Which of 11 crystals that contain copper comes to a mean nearest-neighbour distance of 2.8092 Å, within 0.0200 Å, was determined through successive PET-OMat-S calculations in UPET, one candidate per run.

The table below gives the known mean atomic mass of every candidate.

```json
[
  {"candidate": "GaNiCu", "structure": "P3m1", "mean atomic mass (u)": 64.0},
  {"candidate": "Ni4CuSn2Sb", "structure": "I4/mmm", "mean atomic mass (u)": 82.2},
  {"candidate": "BaCuSnTe4", "structure": "I-4", "mean atomic mass (u)": 118.6},
  {"candidate": "ZrZnCu2Se4", "structure": "Ama2", "mean atomic mass (u)": 74.9},
  {"candidate": "Cu2Pt", "structure": "CdI2 type", "mean atomic mass (u)": 107.4},
  {"candidate": "NaCu4S3", "structure": "P4/mmm", "mean atomic mass (u)": 46.7},
  {"candidate": "Cr2Cu2AsP", "structure": "P4mm", "mean atomic mass (u)": 56.2},
  {"candidate": "Y4Ti2MnCuO12", "structure": "P-1", "mean atomic mass (u)": 38.1},
  {"candidate": "Cu5Ir", "structure": "R-3m", "mean atomic mass (u)": 85.0},
  {"candidate": "MnCuPb2O4", "structure": "P4/mmm", "mean atomic mass (u)": 74.6},
  {"candidate": "GaFe2Cu2Ag3", "structure": "Pmmm", "mean atomic mass (u)": 79.0}
]
```

Earlier results for crystals that contain copper show that those with a higher mean atomic mass mostly have a larger mean nearest-neighbour distance, and this trend guided the choice.

The first candidate is ZrZnCu2Se4, whose mean nearest-neighbour distance comes out as 2.4382 Å.

This is too low, so a crystal with a higher mean atomic mass is taken next: BaCuSnTe4, with a mean atomic mass of 118.6 u. It gives 2.8125 Å.

Its result meets the target of 2.8092 Å within the tolerance, which identifies it as the crystal sought.